Finding the biaxial strain in the (001) plane that gives Hf2TiMoSi4 (Pm) a desired volume per atom

The question addressed here is at which biaxial strain in the (001) plane the volume per atom of Hf2TiMoSi4 (Pm) reaches 15.750 Å³, within 0.030 Å³, and it is answered by PBE calculations in VASP 6.6.1. Calculations are available only at -2, -1, 0, +1 and +2 %, so the answer can be given only in terms of these settings.

The first setting tried is 0 %, which gives 15.882 Å³.

The value obtained so far is too high, and since stretching a crystal usually gives it more volume, the next run was placed at −2 %, which gave 15.592 Å³.

The last two runs, joined by a straight line, suggest that the target lies at about −0.9 %. The next run therefore uses −1 %, the nearest setting available, and gives 15.732 Å³.

With this value inside the tolerance, the search is complete, having taken three runs in total.

Taken together, the runs of this section appear in the following table in chronological order.

| strain (%) | volume per atom (Å³) |
|---|---|
| 0 | 15.882 |
| −2 | 15.592 |
| −1 | 15.732 |